At which strain along [001] under uniaxial stress does the volume per atom of Sb3N5 (Cmcm) reach 13.67 Å³? We allow a tolerance of 0.01 Å³ and find the answer with PBEsol calculations in VASP. It helps to know from the start that runs are possible only at -1.2, 0, +1.2 and +2.4 % and at no setting in between.

The search starts at 0 %, where the result is 13.75 Å³.

Let us use what we know from physics. The current value is too high, and stretching a crystal usually gives it more volume. That points us toward −1.2 %, and the calculation gives 13.67 Å³. This is within the tolerance, so we stop. In total the search needed two runs.